Selection from crystals that contain manganese by band gap

Calculations with r2SCAN0 in VASP 6.6.1 are performed on one candidate at a time to find which of 11 crystals that contain manganese has a band gap of 3.9 eV, within 0.1 eV. Prior to these calculations, the structures were relaxed with PBEsol. For all candidates the mean atomic mass is available beforehand, as given below.

\begin{tabular}{lr}
\hline
candidate & mean atomic mass (u) \\
\hline
MnO (Cmc2\_1) & 35.5 \\
LiMnPO4 (P-42\_1m) & 22.4 \\
MnTe (Cmc2\_1) & 91.3 \\
RbMnF3 (cubic perovskite) & 39.5 \\
MnSe (Cmc2\_1) & 67.0 \\
LiMnPO4 (P-42c) & 22.4 \\
LiMnPO4 (I-4) & 22.4 \\
MnHgS2 (Cm) & 79.9 \\
MnS (Cmc2\_1) & 43.5 \\
MnZnCd2Te4 (Cm) & 106.9 \\
MnCdS2 (Cm) & 57.9 \\
\hline
\end{tabular}

The choice of candidates was guided by earlier results for crystals that contain manganese, according to which those with a higher mean atomic mass mostly show a smaller band gap.

The first crystal examined is MnS, and its band gap is 4.7 eV. To lower the result, a crystal with a higher mean atomic mass is selected: MnCdS2 (57.9 u). Its calculation yields 3.9 eV. This crystal meets the target within the tolerance and is thus the one being looked for.